Among 13 films with (001) faces, the aim was to find one with an electron affinity of 0.404 eV within 0.100 eV. The electron affinity was calculated for one candidate at a time with PBE in GPAW.

The band gap of each candidate, known from earlier calculations, is listed below.

```
candidate      crystal structure                     film  band gap (eV)
ZrGeSeO3(001)                  –  11 Å, Se at the surface            0.3
Li2CO3(001)                 C2/c                    5.8 Å            5.3
K3Ag2F5(001)                   –  14 Å, Ag at the surface            1.7
SrLaI4(001)                 C2/c                   12.4 Å            0.2
Ta3N5(001)                  Cmcm                   10.3 Å            1.2
SiGeSn2(001)                C2/m         15.0 Å, H-capped            0.2
Al4SiO8(001)                C2/m                    7.4 Å            2.4
ZrO2(001)               I4_1/amd                    8.1 Å            3.3
Ti3Se2O4(001)                  –   7 Å, Se at the surface            0.7
Sn(001)                  diamond          5.0 Å, H-capped            1.6
Bi2Se3(001)                 Pnma                   22.9 Å            1.0
CsGaS2(001)                 C2/c                    5.5 Å            2.8
HfO2(001)                 rutile                    8.1 Å            3.2
```

Among films with (001) faces, earlier results showed that the electron affinity was mostly smaller where the band gap was larger, and candidates were chosen accordingly. For ZrO2(001), the first crystal calculated, the result was 2.685 eV. The result was too high, so a crystal with a larger band gap was chosen next: Li2CO3(001), with a band gap of 5.3 eV. It gave 0.453 eV. This value agreed with the target of 0.404 eV within the tolerance, and the crystal was taken as the one sought.